# Search for the biaxial strain in its plane that gives SnO (single layer) a target minimum direct gap

At which biaxial strain in its plane does the minimum direct gap of SnO (single layer) come to 3.55 eV, within 0.01 eV? Calculations with HSE06@PBE, run in GPAW, are used to answer this. A separate PBEsol relaxation preceded these calculations. Calculations are possible at -1.6, -0.8, 0, +0.8 and +1.6 % and at no other setting.

A first run at −0.8 % gives 3.62 eV.

This is too high. With one run, the direction is not yet known, so a second run is made at −1.6 %, giving 3.55 eV. The target of 3.55 eV is met within the tolerance. The search is complete after two runs.